This search sought the strain along [010] under uniaxial stress giving TiTaO4 (Cmmm) a mean nearest-neighbour distance of 2.0161 Å, within 0.0008 Å. All runs used PBE with VASP. Runs were possible only at -3, -2, -1 and 0 %.

Run 1 was made at 0 % and gave 2.0181 Å.

The last value came out too high. As stretching a crystal usually moves its atoms apart, the appropriate side was clear, and −1 % produced 2.0160 Å. This was close enough to 2.0161 Å to end the search. In total it took two runs.